This search covers 8 crystals that contain phosphorus. The target maximum zone-centre phonon frequency without LO shift is 1137.9 cm⁻¹, within 20.0 cm⁻¹. Candidates are calculated one after the other with PET-OMat-S in UPET 0.3.1. Each candidate's mean atomic mass is already available:

<table>
<tr><th>candidate</th><th>mean atomic mass (u)</th></tr>
<tr><td>Al3Ga3As2P4 (Pmm2)</td><td>47</td></tr>
<tr><td>NbCo2ReP2 (Pmn2_1)</td><td>76</td></tr>
<tr><td>AlB4PN4 (R3m)</td><td>16</td></tr>
<tr><td>TmP (rock salt)</td><td>100</td></tr>
<tr><td>TaVP2 (P4/mmm)</td><td>73</td></tr>
<tr><td>GaIn4P5 (R3m)</td><td>68</td></tr>
<tr><td>MnHgPI (P3m1)</td><td>103</td></tr>
<tr><td>PTe3H (R-3)</td><td>83</td></tr>
</table>

Earlier results for crystals that contain phosphorus show a trend. Those with a higher mean atomic mass mostly have a lower maximum zone-centre phonon frequency without LO shift. This guides the choice of candidates. Start with TaVP2. The run gives 344.7 cm⁻¹. The result is too low. Next is a crystal with a lower mean atomic mass: AlB4PN4, with 16 u. It gives 1141.2 cm⁻¹. This is the crystal we were looking for. No further candidate is needed.